### Screening crystals of space group R3m to match a target minimum direct gap

In this example we had 8 crystals of space group R3m and wanted to find one with a minimum direct gap of 1.7 eV, within 0.2 eV. We calculated the minimum direct gap with PBE0@PBE in GPAW, one candidate at a time. We did not relax the structures in this step. They had already been relaxed with PBE. For every candidate, the mean atomic mass was known in advance. It is given in the table below.

| candidate | mean atomic mass (u) |
|---|---|
| CaSnO2 | 47.70 |
| BaSnO2 | 72.01 |
| MgPbSeS | 85.63 |
| Al2SbP | 51.67 |
| Al2O3 | 20.39 |
| AlBN2 | 16.45 |
| GeTe | 100.11 |
| SrSnO2 | 59.58 |

We used a trend seen in earlier results for crystals of space group R3m: those with a higher mean atomic mass mostly had a smaller minimum direct gap. This guided which candidate we picked. We began with CaSnO2 and obtained a minimum direct gap of 3.9 eV. We were above the target. Following the rule of thumb, we tried BaSnO2, whose mean atomic mass of 72.01 u is higher. The result was 3.9 eV. The result was above the target. We therefore picked GeTe, with a higher mean atomic mass of 100.11 u, and got 1.6 eV. This crystal met the target of 1.7 eV within the tolerance, so we stopped.